# Finding a chosen Debye temperature among crystals of space group P-3m1

Here the question is which of 8 crystals of space group P-3m1 gives a Debye temperature of 174.0 K. A deviation of 10.0 K is allowed. The Debye temperature is calculated candidate by candidate, using PBE in the unnamed code.

Earlier calculations give the mean nearest-neighbour distance of each candidate. The table lists them.

```
candidate	mean nearest-neighbour distance (Å)
Ta2NbC3	2.23
BaSr2MgGe2O8	1.95
AgPtSn2	2.79
CuPtSn2	2.70
Mn2Pd	2.69
AuPtSn2	2.79
SrAl2GaSi	2.70
CdPb2Te2Se	3.09
```

Earlier results cover crystals of space group P-3m1. In them, the Debye temperature is mostly lower where the mean nearest-neighbour distance is larger. This helps decide which candidate to try. Start with SrAl2GaSi. The calculation gives 319.1 K. The result is above the target. A crystal with a larger mean nearest-neighbour distance is needed. AgPtSn2 has a mean nearest-neighbour distance of 2.79 Å, and it gives 179.8 K. This is the crystal we were looking for.